The pressure at which the density of La2NiSiS6 (P4/mmm) reaches 5.41 g/cm³, within 0.03 g/cm³, is sought by calculations with r2SCAN in the unnamed plane-wave code. No settings other than 0, 5, 10 and 15 GPa were considered in the runs.

The first calculation, at 0 GPa, results in 4.81 g/cm³. The result is too low, and pressure raises the density. The next setting is therefore 10 GPa, for which 5.24 g/cm³ is obtained. The target is estimated at about 14.0 GPa by a straight line through the last two points. A run at 15 GPa, the nearest available setting, gives 5.43 g/cm³. The target is thus met within the tolerance after three runs.

The table below gives every run in the order performed.

```
pressure (GPa)	density (g/cm³)
0	4.81
10	5.24
15	5.43
```